## Search for the biaxial strain in the (001) plane that sets the density of BaCu2O2 (I4_1/amd)

We determine, with PBEsol calculations in Quantum ESPRESSO, the biaxial strain in the (001) plane that brings the density of BaCu2O2 (I4_1/amd) to 5.935 g/cm³ within 0.010 g/cm³. The available settings are limited to 0, +1, +2 and +3 %.

The search begins at +2 %, with a result of 5.966 g/cm³. Given that stretching a crystal usually lowers its density and that the present value is too high, the next run uses +3 %. Its result is 5.902 g/cm³. Between the adjacent settings +2 % and +3 % the result crosses 5.935 g/cm³, but neither run is within the tolerance. Of the two, +2 % comes closest with 5.966 g/cm³. Interpolating linearly, the target would be reached near +2.5 %.